Tuning the volume per atom of La2SO2 (P-3m1) through the biaxial strain in the (0001) plane

The biaxial strain in the (0001) plane is varied until the volume per atom of La2SO2 (P-3m1) lies within 0.1 Å³ of 19.8 Å³. The volume per atom is obtained with PBEsol in VASP. Only the settings 0, +1.5, +3 and +4.5 % are available for calculation.

Run 1 is at +1.5 % and gives 19.5 Å³. The last result was too low. The relevant physical fact is that stretching a crystal usually gives it more volume. Accordingly, +4.5 % was chosen next. This run gave 20.1 Å³. The last two runs, joined by a straight line, point to about +3.0 %. The closest available setting, +3 %, gives 19.8 Å³. This is within the tolerance. The search is complete.